I now ask what biaxial strain in the (001) plane brings the volume per atom of Ta3Nb3C2N4 (Cm) to 11.05 Å³, allowing a tolerance of 0.03 Å³. To find out, I carried out a series of PET-OMat-S calculations in UPET. Calculations are available only at the following settings: -1, 0, +1 and +2 %.

The first run, at 0 %, gives 10.97 Å³. It is known that stretching a crystal usually gives it more volume. With the current value too low, this points me towards +2 %, where the result is 11.23 Å³. The straight line through the previous two results meets the target near +0.6 %. I chose +1 % as the closest setting and obtained 11.10 Å³. Since the results for 0 % and +1 % enclose the target of 11.05 Å³ and no setting lies between these two, the search cannot go further, although neither result is within the tolerance. A linear estimate puts the target at about +0.6 %. The best available setting is +1 %, with 11.10 Å³.